On the biaxial strain in the (0001) plane required for a given volume per atom in SnC (R3m)

At which biaxial strain in the (0001) plane does the volume per atom of SnC (R3m) reach 16.854 Å³, within 0.040 Å³? This was determined by PBE calculations in the unnamed code. The available settings are limited to -1.5, -0.75, 0, +0.75 and +1.5 %.

The value obtained at 0 %, the starting point, is 16.437 Å³. So far the value is too low. It is known that stretching a crystal usually gives it more volume. The search therefore continues with +0.75 %, and the result is 16.642 Å³. The last two runs, joined by a straight line, point to approximately +1.53 %. At +1.5 %, the closest available setting, the value is 16.850 Å³. The result is within the tolerance, so no further runs are needed. The search required three runs in total.